Screening crystals that contain niobium for a prescribed effective hole mass

Calculations with PBE+D3(BJ) in VASP 6.6.1 are used to search 13 crystals that contain niobium for one with an effective hole mass of 0.529 mₑ, within 0.060 mₑ. Only one candidate is calculated at a time.

The minimum direct gap of each candidate is known from earlier calculations and is listed in the table below.

| candidate | minimum direct gap (eV) |
|---|---|
| Nb2PbAs2O9 (I4/mmm) | 1.3 |
| NbBiBr8 (C2/m) | 0.4 |
| NbReWS6 (Cm) | 1.0 |
| LiNbSe2O7 (Cmcm) | 2.5 |
| LiNbSb2O6 (P4mm) | 1.1 |
| ScNbP2I2 (Pm) | 0.8 |
| NbSbCl8 (Cmmm) | 0.8 |
| NbSbF8 (Cmmm) | 2.1 |
| Nb2PbSb2O9 (I4/mmm) | 2.2 |
| NbAuSe2O7 (Cmcm) | 0.8 |
| Nb2BiSbCl16 (C2) | 1.6 |
| NbPS4 (Cm) | 0.6 |
| NbReSe2S2 (Cm) | 1.2 |

Earlier results for crystals that contain niobium show a tendency for a larger minimum direct gap to go with a larger effective hole mass, and this tendency guides the search.

NbAuSe2O7 is calculated first. The result is 2.187 mₑ.

The value lies above the target. A candidate with a smaller minimum direct gap is therefore needed, and NbBiBr8, with 0.4 eV, is calculated, giving 0.534 mₑ.

The crystal sought has thus been found, after two runs.